We calculate the volume per atom of MgZnBrN (R3m) with MACE-MPA-0+D3(BJ) in MACE 0.3.16 at several values of the pressure until it equals 14.19 Å³ within 0.01 Å³. The search is restricted to the settings 0, 0.5, 1 and 1.5 GPa.

The first run, at 0 GPa, gives 14.41 Å³.

Pressure lowers the volume per atom. With the value too high, the search moves to 0.5 GPa, which gives 14.33 Å³.

A straight line through the last two runs reaches the target near 1.38 GPa. The nearest available setting, 1.5 GPa, gives 14.19 Å³.

The result is close enough to 14.19 Å³, so the search is complete after three runs.